At which biaxial strain in the (11-20) plane does the band gap of HfSi2N4 (R3m) reach 1.98 eV, within 0.02 eV? This is answered with PBEsol calculations in Quantum ESPRESSO 7.5. Calculations can be carried out only at the following settings: -3, -2, -1 and 0 %.

The search starts at 0 %, which gives 2.41 eV. With the first run at the end of the available range and its result too high, all remaining candidates lie on one side. -2 % is tried next and gives 2.15 eV. From a linear estimate through the last two runs, the target lies near -3.3 %. The run at -3 %, the closest available, gives 1.98 eV. This is within the tolerance of the target, and the search ends.